Finding a target band gap among crystals that contain indium

This search goes through 12 crystals that contain indium to find a band gap of 1.90 eV, within 0.09 eV. We calculate the band gap with PBE in ABINIT for one crystal at a time.

The table below lists the formation energy of every candidate, taken from earlier calculations.

```
candidate	structure	formation energy (eV/atom)
Al3Ga2InAs6	P31m	-0.39
GaInAsN	Pmm2	0.03
AlGaIn2As4	P3m1	-0.29
YMgInAu	F-43m	-0.58
AlInO3	P6_3/mmc	-2.21
InAlN2	R-3m	-0.31
ScGa2InO6	Cm	-2.07
GaInAs2	P3m1	-0.26
LiInF4	R-3m	-2.54
Al2InP2N	I-4m2	-0.45
Al2GaInN4	P3m1	-0.71
ScInN2	P-3m1	-0.79
```

To choose among the candidates, the search uses what earlier results show for crystals that contain indium, namely that a higher formation energy mostly comes with a smaller band gap. The first candidate, Al2InP2N, gives 0.26 eV. This is too low, so the next candidate has a lower formation energy: AlInO3, with -2.21 eV/atom. It gives 2.16 eV. Joining the last two results by a straight line, we expect the target at a formation energy of about -1.97 eV/atom. ScGa2InO6, at -2.07 eV/atom, lies nearest and gives 1.93 eV. So the search ends here, with the crystal it looks for.